For ZnS (P6_3mc), the strain along [0001] under uniaxial stress is varied until the volume per atom reaches 19.500 Å³, within 0.010 Å³. Each value comes from PET-MAD-S 1.6 in UPET 0.3.1. The calculations can be run at -0.75, 0, +0.75 and +1.5 % and at no other settings.

Starting at 0 %, the result is 19.584 Å³.

Stretching a crystal usually gives it more volume. With the value so far too high, the search continues at −0.75 %, which yields 19.503 Å³. With this result inside the tolerance, the search is complete.